### Searching films that contain tantalum for a target density of states near the Fermi level

To find which of 8 films that contain tantalum reaches a density of states near the Fermi level of 0.545 states/eV per atom within 0.010 states/eV per atom, calculations with PBE in GPAW are made candidate by candidate.

Earlier calculations provide the mean nearest-neighbour distance for every candidate, as collected in the following table.

```
candidate,crystal structure,film,mean nearest-neighbour distance (Å)
ZrTaC2(110),P4/mmm,6.9 Å,2.2333
TiTaGe2(010),Amm2,6.1 Å,2.6274
TiTaSi4(110),F222,8.3 Å,2.5201
Hf2TaNbC4(010),C2/m,6.4 Å,2.1223
TaSiAs(100),P4/nmm,7.0 Å,2.5827
HfTa2C3(10-10),P-3m1,5.5 Å,2.0478
Ta2NbGe6(001),C222,20.4 Å,2.6412
TaB(001),rock salt,9.2 Å,2.2509
```

Since earlier results for films that contain tantalum show a larger mean nearest-neighbour distance mostly going with a higher density of states near the Fermi level, the candidates are chosen accordingly.

The first candidate is TiTaGe2(010), and its density of states near the Fermi level comes out as 0.927 states/eV per atom. Since the result is too high, the next candidate has a smaller mean nearest-neighbour distance. This is ZrTaC2(110), at 2.2333 Å, and it gives 0.288 states/eV per atom. Since the result is too low, the next candidate has a larger mean nearest-neighbour distance. This is TiTaSi4(110), at 2.5201 Å, and it gives 0.555 states/eV per atom. The crystal thus meets the target within the tolerance, and the search ended.